Tuning the band gap of KLaSn2O6 (P4/mmm): a search over strain along [001] under uniaxial stress

The aim is to find the strain along [001] under uniaxial stress at which the band gap of KLaSn2O6 (P4/mmm) reaches 1.17 eV, to within 0.02 eV. This is determined from calculations with PBE+D3(BJ) in SIESTA 5.4.2. Before these calculations, the structures had been relaxed using PBEsol. Results can only be obtained for -3, -1.5, 0, +1.5 and +3 %.

The search begins at 0 %, which gives 1.31 eV. As the result is too high and the direction is not yet known, a further run is made at -1.5 %. This gives 1.41 eV. On a linear estimate from the two latest runs, the target lies near +2.1 %. The nearest setting is +1.5 %, giving 1.22 eV. The change was in the right direction but insufficient. At +3 %, further along, the result is 1.14 eV. The search ends without a match. Settings +1.5 % and +3 % are neighbours whose results bracket 1.17 eV, yet both fall outside the tolerance. Of the two, +3 % comes closest at 1.14 eV. Linear interpolation puts the target at roughly +2.4 %.